### Finding the shear strain between [110] and [001] that sets the band gap of KNbO3 (P4mm)

The band gap of KNbO3 (P4mm) should come to 3.24 eV, give or take 0.10 eV. We vary the shear strain between [110] and [001] and compute the band gap with G0W0@r2SCAN in VASP. Geometries were taken from an earlier relaxation with HSE06. Calculations exist for 0, +1.8, +3.6 and +5.4 % and for no other settings.

A first calculation at 0 % returns 2.94 eV.

The first run used an end setting and gave a value that was too low. Only settings on one side remain. The next is +1.8 %, which gives 3.43 eV. The search ends without a match. The target of 3.24 eV falls between the results for 0 % and +1.8 %, but both miss the tolerance. +1.8 % comes closest, at 3.43 eV. Linear interpolation gives about +1.1 % for the target.